Finding the strain along [001] under uniaxial stress that gives MnCoNi2 (Pmmm) a chosen density

This section looks for the strain along [001] under uniaxial stress that gives MnCoNi2 (Pmmm) a density of 8.68 g/cm³, allowing a tolerance of 0.01 g/cm³. The calculations were carried out with PBE in VASP 6.6.1. In practice, runs were possible at the following settings and no others: -4.5, -3, -1.5 and 0 %.

At 0 %, the first calculation gives 8.54 g/cm³. It is known that stretching a crystal usually lowers its density. As the result up to this point was too low, this pointed towards -3 %, which gave 8.68 g/cm³. The result is within the tolerance of the target, so the search finished after two runs.